## Searching crystals that contain tantalum for a wanted maximum instantaneous d-shell moment

The aim is to find, among 10 crystals that contain tantalum, a crystal whose maximum instantaneous d-shell moment is 1.924 μB within 0.020 μB. We calculate one candidate after another, using PBEsol+DMFT in w2dynamics. The calculations start from structures that had already been relaxed with PBEsol. DMFT describes the paramagnet at 600 K. The following table summarises what earlier calculations tell us about the maximum lasting d-shell moment of each candidate.

```
candidate   structure  max. lasting moment of a d shell (μB)
TaV3C4          Pm-3m                                   0.12
TaNbFe6        P4/mmm                                   0.76
TiTaNbN3         Amm2                                   0.13
TaPdSi           Pnma                                   0.03
Ta3MoN2          P3m1                                   0.14
ZrTaV4     I2_12_12_1                                   0.29
ZrTaV4          F-43m                                   0.28
TaAlCoPt         P4mm                                   0.25
TaVSe5            P-1                                   0.88
TaMo        CsCl type                                   0.04
```

For crystals that contain tantalum, earlier results suggest that the maximum instantaneous d-shell moment is mostly larger where the maximum lasting d-shell moment is larger. We let this guide the search.

We start with TaV3C4, which gives 1.738 μB. The result is below the target, so we pick a crystal with a larger maximum lasting d-shell moment. ZrTaV4 (F-43m), at 0.28 μB, gives 1.894 μB. A straight line through the last two results puts the target at a maximum lasting d-shell moment of about 0.31 μB. Of the candidates left, ZrTaV4 (I2_12_12_1) comes nearest (0.29 μB), and it gives 1.911 μB. This crystal meets the target of 1.924 μB within the tolerance, which ends the search after three runs.